The question addressed here is which of 11 crystals that contain nickel has a longitudinal speed of sound of 5.4 km/s, within 0.1 km/s. The longitudinal speed of sound is calculated with r2SCAN in the unnamed plane-wave code, one candidate at a time. Earlier calculations provide the mean nearest-neighbour distance for each candidate, as given in the following table.

```
candidate            mean nearest-neighbour distance (Å)
Ni2Mo (Immm)                                      2.5240
Ti2Ni3S2 (R-3m)                                   2.2847
NiGe (NiAs type)                                  2.4139
Al4Ni3Ru (Im-3m)                                  2.5091
Mn4Co3Ni (P4/mmm)                                 2.4718
Zr3TiNi4Ge4 (P-43m)                               2.4915
Ni2BC (Amm2)                                      1.8025
HfNi2 (cubic Laves)                               2.5666
Ti4NiPt3Ge4 (P-43m)                               2.4938
FeCoNi4Pt3 (Cm)                                   2.5431
CaCoNiSn2 (I-4m2)                                 2.6829
```

In earlier results for crystals that contain nickel, the mean nearest-neighbour distance and the longitudinal speed of sound mostly move in opposite directions: a larger mean nearest-neighbour distance goes with a lower longitudinal speed of sound. This is used to select candidates.

The first crystal calculated is HfNi2, with the result 5.1 km/s.

Since the value is too low, a candidate with a smaller mean nearest-neighbour distance follows, namely Zr3TiNi4Ge4 with 2.4915 Å. The calculation gives 6.1 km/s.

A straight line through the last two results puts the target at a mean nearest-neighbour distance of about 2.5441 Å. Of the remaining candidates, FeCoNi4Pt3 comes nearest (2.5431 Å), and it gives 5.0 km/s.

With the value too low, Ti4NiPt3Ge4 is chosen next for its smaller mean nearest-neighbour distance of 2.4938 Å. Its result is 5.3 km/s.

The result matches the target of 5.4 km/s, so this is the crystal that was looked for.